Search for the biaxial strain in the (001) plane that gives InHF2 (P4/mmm) the wanted density

The aim is to find the biaxial strain in the (001) plane at which InHF2 (P4/mmm) has a density of 3.987 g/cm³ (within 0.008 g/cm³), using PBEsol calculations carried out with Quantum ESPRESSO. Only the settings -2.4, -1.6, -0.8 and 0 % were accessible in the calculations.

A value of 3.936 g/cm³ is obtained in the first run, at 0 %. It is known that stretching a crystal usually lowers its density. With the current value too low, −0.8 % is chosen next and yields 3.992 g/cm³. The result meets the target of 3.987 g/cm³ within the tolerance, which ends the search. By interpolation, the setting that gives exactly 3.987 g/cm³ is close to −0.729 %.